Our target is a density of 3.41 g/cm³ for SiPBr (Ima2), within 0.04 g/cm³, and the setting to vary is the share of Si replaced by Ge. Each run is a rev-vdW-DF2 calculation in VASP 6.6.1. The choice is limited, as the calculations can be carried out only at 0, 25, 50, 75 and 100 %.

The opening run is made at 25 % and returns 3.04 g/cm³. That is too low, and a single run does not show which way to go, so a second is made at 50 %. It gives 3.15 g/cm³. The change was in the right direction, though too small. Pushing on to 75 % gives 3.40 g/cm³. This falls within the tolerance of the target, and the search ends after three runs.

Below, the runs are listed one by one, in the same order as they were performed.

```
share replaced (%)	density (g/cm³)
25	3.04
50	3.15
75	3.40
```